The following runs, performed with SevenNet-0 in SevenNet, seek the pressure that brings the lattice parameter c of Sr2ZrRuO6 (I4/m) to 8.2136 Å, with a tolerance of 0.0030 Å. Calculations are available only at the following settings: 0, 1.5, 3 and 4.5 GPa.

The first run, at 0 GPa, gives 8.2324 Å.

So far the result is too high. It is known that pressure usually shortens the lattice parameters. The search therefore moves to 1.5 GPa, which yields 8.2135 Å. The deviation from the target is within the tolerance, and the search stops here.